## Which share of Zr replaced by Hf brings the lattice parameter a of ZrPI (P3m1) to a set value

At which share of Zr replaced by Hf does ZrPI (P3m1) have a lattice parameter a of 3.8189 Å, within 0.0010 Å? To find out, we run PBE+D3(BJ) calculations in the unnamed code at several settings. Calculations are available only at 0, 25, 50, 75 and 100 %, so the answer has to be chosen from among these settings.

The first run, at 100 %, gives 3.8059 Å. We started at one end of the available settings, and the value there is too low. Only the settings on the opposite side can help, so the next run uses 50 % and yields 3.8157 Å. On a straight line through the last two points, the target lies at about 34 %. The closest setting we can use is 25 %, and there the result is 3.8207 Å. The search therefore stops without success. The results for 25 % and 50 %, two neighbouring settings, enclose 3.8189 Å, but neither is within the tolerance. We report 25 % as the closest, with 3.8207 Å, and note that a straight line between the two results reaches the target at about 34 %.